We sought the biaxial strain in the (001) plane at which the effective hole mass of W2Mo2Se7S (Pm) reaches 0.683 mₑ to within 0.010 mₑ, using PBE+D3(BJ) calculations in GPAW. Runs are available at 0, +1.5, +3 and +4.5 % and at no other settings.

The first calculation, at 0 %, gave 0.872 mₑ.

An extreme setting was used for the first run, and its value exceeded the target. The remaining candidates therefore all lay to one side of it. Moving to +1.5 % gave 0.784 mₑ.

From a linear estimate through the last two runs, the target should be reached at roughly +3.2 %. At +3 %, the closest accessible setting, the value was 0.720 mₑ.

A straight line through the last two points reaches the target at about +3.9 %. The nearest available setting is +4.5 %, which gave 0.677 mₑ.

The result is within the tolerance, and no further runs were needed. In total the search took four runs.